We want the pressure at which Cs2TeI6 (Fm-3m) has a lattice parameter a of 11.5177 Å, with a tolerance of 0.0200 Å. Each run is an r2SCAN calculation in VASP. The available settings are 0, 0.5, 1, 1.5 and 2 GPa. Values between them cannot be run.

Starting at 1 GPa, the calculation gives 11.6102 Å. At this point the result is too high. It is known that pressure usually shortens the lattice parameters. Applying this, the next setting is 1.5 GPa, and the run gives 11.5043 Å. This lies within the tolerance around the target, and the search is complete after two runs.